**Screening crystals of two elements for a target minimum direct gap**

This entry searches 12 crystals of two elements for a minimum direct gap of 4.09 eV within 0.20 eV, calculating one candidate at a time by PBE in ABINIT. Before these calculations I relaxed the crystal structures with a different method, PBEsol. The table below gives the known mean atomic mass of all candidates.

| candidate | structure | mean atomic mass (u) |
|---|---|---|
| Al2S3 | Cc | 30 |
| SiO2 | P6_222 | 20 |
| GeO2 | rutile | 35 |
| Al4C3 | R-3m | 21 |
| SnO2 | C2/c | 50 |
| SiSn | P6_3/mmc | 73 |
| GeO2 | P4_12_12 | 35 |
| Sc2O3 | P-3m1 | 28 |
| SiO2 | C2 | 20 |
| Al2Se3 | R3 | 58 |
| SiGe | wurtzite | 50 |
| SiO2 | rutile | 20 |

In earlier results for crystals of two elements, crystals with a higher mean atomic mass mostly had a smaller minimum direct gap. I rely on this when picking the next candidate.

Al2Se3 comes first and gives 1.22 eV. To bring the value up I take GeO2 (rutile), whose mean atomic mass of 35 u is lower. It yields 1.60 eV. That is too low, so I turn to a crystal with a lower mean atomic mass: SiO2 (P6_222), whose mean atomic mass is 20 u. It gives 5.85 eV. A linear estimate from the last two results places the target near a mean atomic mass of 26 u. The closest remaining candidate is Sc2O3 (28 u). It gives 3.97 eV. This crystal meets the target of 4.09 eV, so the search ends here.